# Searching among crystals that contain hafnium for a wanted band gap

The question here was which of the 12 crystals that contain hafnium reaches a band gap of 1.79 eV to within 0.20 eV. I used HSE06 in VASP and calculated the candidates one after the other. Before these calculations, I had relaxed the crystal structures with PBE+D3(BJ). The table below lists the mean atomic mass of each candidate, which was already known.

| candidate | structure | mean atomic mass (u) |
|---|---|---|
| HfSeS | P2_1/m | 96.51 |
| HfSnCl8 | P2 | 58.08 |
| ZrHfS4 | C2/m | 66.33 |
| HfWSe3S | P3m1 | 105.22 |
| ZrHfCl8 | P-1 | 55.33 |
| HfTiBrN2Cl | Pm | 61.62 |
| Hf3SeS5 | P31m | 86.08 |
| HfWS4 | P-6m2 | 81.76 |
| HfCl4 | P2/c | 64.06 |
| HfSnI8 | P2 | 131.24 |
| HfCl4 | C2/c | 64.06 |
| HfSnS4 | P3m1 | 70.91 |

Since earlier results for crystals that contain hafnium show that a higher mean atomic mass mostly means a smaller band gap, I used the mean atomic mass to decide where to look next.

The search started with ZrHfCl8, whose band gap turned out to be 4.90 eV.

The value was too high. I therefore picked HfSeS, with a higher mean atomic mass of 96.51 u, and got 1.24 eV.

A straight line through the last two results puts the target at a mean atomic mass of about 90.32 u. Of the candidates left, Hf3SeS5 (86.08 u) comes nearest, and it gave 1.50 eV.

The straight line through the two most recent results meets the target at a mean atomic mass of about 74.45 u. The nearest candidate still left was HfSnS4 (70.91 u), which gave 1.86 eV.

This crystal matches the target of 1.79 eV within the tolerance, which ended my search.